# A search over strain along a shortest lattice vector under uniaxial stress for a target ionisation energy in ZrHf2Se3S3 (single layer)

We want to find the strain along a shortest lattice vector under uniaxial stress at which ZrHf2Se3S3 (single layer) has an ionisation energy of 5.828 eV, to within 0.006 eV. The calculations are done with PBEsol in GPAW. The runs can only be carried out at the following settings: 0, +0.5, +1 and +2 %.

The starting point is 0 %, with a result of 5.752 eV. Because the opening run was made at an extreme setting and already gave a value that is too low, the search can only move in one direction. We continue with +1 %, which yields 5.829 eV. With this, the target of 5.828 eV is met within the tolerance, and the search stops.